The question here is which biaxial strain in the (110) plane gives TiCo2Ir (P4/mmm) an in-plane stress of −2.9 GPa, within 0.5 GPa, and we settled it with PBEsol calculations in Quantum ESPRESSO 7.5. Calculations are available only at -1, -0.5, +0.5 and +1 %, so the answer is limited to these settings.

We started at +1 %, which gives 5.2 GPa. It is known that more stretching needs more tensile stress. As the value so far is too high, the search turned to +0.5 %, where the result was 2.6 GPa. The last two runs, joined by a straight line, suggest roughly −0.56 %, and the nearest setting we could use, −0.5 %, yields −2.7 GPa. The result falls within the tolerance, so no further runs are needed. In total the search took three runs.